To find the thickness of a film with (10-10) faces that brings the ionisation energy of CdS (wurtzite) to 5.684 eV (within 0.010 eV), I ran a series of PBE calculations in CP2K. All geometries had been relaxed with PBEsol before I ran these calculations. Keep in mind that I can only compute at 3.6, 7.2, 10.7 and 14.3 Å.

I started at 7.2 Å and got 5.886 eV. The value is above the target, and with a single point I can't tell the direction, so I tried 10.7 Å next, which gives 5.887 eV. Wrong direction. Going to 3.6 Å, on the other side, gives 5.690 eV. Since this is within the tolerance, I ended the search here.